At which strain along [001] under uniaxial stress does the minimum direct gap of HfSi2SnO8 (I-4m2) reach 2.92 eV, within 0.01 eV? PBEsol calculations in GPAW are used to find out. No settings other than -1.5, -1, -0.5 and 0 % can be run.

At 0 %, the first calculation yields 2.89 eV. Too low a value from the first run, made at the outermost setting, leaves one side to search. Running -0.5 % next yields 2.92 eV. The tolerance is met, and the search concludes.